### Density of Na2La2Ti3O10 (I4/mmm) as a function of biaxial strain in the (001) plane

The task is to find the biaxial strain in the (001) plane at which Na2La2Ti3O10 (I4/mmm) has a density of 4.86 g/cm³, within 0.02 g/cm³. The runs use PBEsol in VASP. Runs can be made only at 0, +1.5, +3 and +4.5 %. Settings in between cannot be run.

At +1.5 %, the first run gives 4.91 g/cm³.
Because stretching a crystal usually lowers its density and the current value is too high, the next setting to try is +3 %. This yields 4.83 g/cm³.
No setting meets the tolerance. +1.5 % and +3 % are neighbouring settings. The target 4.86 g/cm³ lies between their results, but neither result is close enough. The closer one is +3 %, with 4.83 g/cm³. A straight line between the two results reaches the target at about +2.4 %.